Problem: at which strain along [001] under uniaxial stress does the Fermi velocity of NiSi2 (fluorite) reach 6.74 ×10⁵ m/s, to within 0.01 ×10⁵ m/s? This is answered by calculations with LDA in FLEUR. All structures were first relaxed using PBEsol. We may carry out runs at -4.5, -3, -1.5 and 0 % and at no intermediate or additional settings.

We start at 0 % and obtain 6.80 ×10⁵ m/s. The first run, at the outermost setting, gave a value that is too high. With that, the search can only move in one direction. Next comes -1.5 %, with a result of 6.74 ×10⁵ m/s. That is close enough to the target, so we stop here.